At which biaxial strain in its plane does the mean nearest-neighbour distance of TiSnSe4 (single layer) come to 2.632 Å, within 0.002 Å? This was answered with PBE calculations in CP2K 2026.2. Runs were possible only at 0, +1, +2 and +4 %.

The search started at 0 %, which gave 2.621 Å. It is known that stretching a crystal usually moves its atoms apart. Because the current value was too low, +2 % was chosen next. It gave 2.638 Å. A linear estimate from the last two runs put the target near +1.3 %. The run at +1 %, the closest setting available, gave 2.629 Å. No setting met the tolerance. The target of 2.632 Å lay between the results for +1 % and +2 %, two neighbouring settings, but neither result came within the tolerance. The closest was +1 %, at 2.629 Å. A linear interpolation between the two results reached the target at about +1.3 %.